Which of 14 crystals of two elements has a band gap of 2.461 eV, within 0.400 eV? The band gap is calculated for one candidate at a time. The calculations use G0W0@PBEsol in VASP. Before these calculations, the structures were relaxed. The method for that step was PBEsol.

Each candidate comes with a known mean atomic mass. The values are listed here.

| candidate | structure | mean atomic mass (u) |
|---|---|---|
| La2O3 | P6/mmm | 65.16 |
| RuAs2 | Pnnm | 83.64 |
| WN2 | P6_3/mmc | 70.62 |
| BaF2 | fluorite | 58.44 |
| BeO | P4_2/mnm | 12.51 |
| SiO2 | P6_222 | 20.03 |
| MoN2 | P6_3/mmc | 41.32 |
| FeAs2 | Pnnm | 68.56 |
| CaF2 | fluorite | 26.02 |
| Nb2O5 | I4/mmm | 37.97 |
| GaN | wurtzite | 41.87 |
| ScN | P6_3/mmc | 29.48 |
| SiGe7 | P-43m | 67.06 |
| MgS | P6_3mc | 28.18 |

Earlier results cover crystals of two elements. In them, the band gap is mostly smaller where the mean atomic mass is higher. This helps decide which candidate to try.

1. The first candidate is SiO2. Its band gap comes out at 8.708 eV.
2. This lies above the target. A higher mean atomic mass should help. BaF2 is taken next, with a mean atomic mass of 58.44 u. The result is 9.716 eV.
3. BaF2 shows the limits of the guide. Its result is further from the target. The mean atomic mass does not explain everything. The search goes on. To bring the value down, we pick a crystal whose mean atomic mass is higher: RuAs2, at 83.64 u. The result is 0.779 eV.
4. The last two results define a straight line. That line meets the target at a mean atomic mass near 78.90 u. So WN2 is next, at 70.62 u. It yields 1.685 eV.
5. Use a straight line through the two latest results. It suggests a mean atomic mass of about 59.47 u. The nearest candidate left is La2O3, at 65.16 u. It gives 2.739 eV.

This crystal meets the target of 2.461 eV. The search is complete.